The density of Hf2WMo3N6 (P3m1) is to reach 11.932 g/cm³ within 0.010 g/cm³. The pressure needed is found by calculations with MACE-MPA-0 in MACE. Only the settings 0, 1.5, 3, 4.5 and 6 GPa are available for runs.

Starting at 0 GPa, the result is 11.777 g/cm³. The result is too low, and pressure raises the density. The search therefore continues with 1.5 GPa, giving 11.831 g/cm³. By a straight line through the last two runs, the target lies at about 4.3 GPa. Run at 4.5 GPa, the nearest available: 11.933 g/cm³. The search is complete after three runs, as this result lies within tolerance.